The aim is to find the pressure that brings the minimum direct gap of NbAlO4 (P-4m2) to 2.384 eV, within 0.009 eV. This is done by a sequence of calculations with PBE in Quantum ESPRESSO. The settings open to calculation are restricted to 0, 5, 10 and 20 GPa.

The starting point is 0 GPa, for which 2.202 eV is found.
The first run was made at the outermost setting available, and the value it gave lies below the target. Only settings on one side therefore remain, and the next run is made at 5 GPa, which gives 2.254 eV.
A linear estimate from the last two runs places the target at about 17.5 GPa. The run is therefore made at 20 GPa, the nearest available setting, and yields 2.380 eV.
The tolerance is thereby met, and no further runs are needed.